### Matching a wanted density within crystals that contain calcium

This section looks for a density of 2.7 g/cm³, within 0.2 g/cm³, among 12 crystals that contain calcium. We compute the density of each candidate separately, with TM in VASP.

The known mean atomic mass of the candidates is as follows.

<table>
<tr><th>candidate</th><th>structure</th><th>mean atomic mass (u)</th></tr>
<tr><td>CaSiAs2</td><td>I-42d</td><td>54.50</td></tr>
<tr><td>CaH2</td><td>fluorite</td><td>14.03</td></tr>
<tr><td>Ca2ZrTiO6</td><td>P4/mmm</td><td>31.52</td></tr>
<tr><td>CaCo2Ge2</td><td>I4/mmm</td><td>60.64</td></tr>
<tr><td>CaF2</td><td>fluorite</td><td>26.02</td></tr>
<tr><td>CaReF6</td><td>R-3m</td><td>42.53</td></tr>
<tr><td>CaPbO3</td><td>R-3</td><td>59.05</td></tr>
<tr><td>CaAg2Ge2</td><td>I4/mmm</td><td>80.22</td></tr>
<tr><td>Ca4H3F5</td><td>P-43m</td><td>21.53</td></tr>
<tr><td>Ca2VO4</td><td>I4/mmm</td><td>27.87</td></tr>
<tr><td>Ca4H7F</td><td>P-43m</td><td>15.53</td></tr>
<tr><td>CaSnO3</td><td>R-3</td><td>41.36</td></tr>
</table>

Among crystals that contain calcium, earlier results link a higher mean atomic mass to a higher density in most cases. This guides the search.

For Ca2VO4, the first candidate, the density is 3.9 g/cm³. The result is too high. We turn to a lower mean atomic mass and choose CaH2 (14.03 u). It yields 1.8 g/cm³. The last two results define a straight line. It meets the target at a mean atomic mass of about 19.96 u. Ca4H3F5, at 21.53 u, is nearest among those left. It yields 2.7 g/cm³. This is the crystal that was looked for. The search took three runs.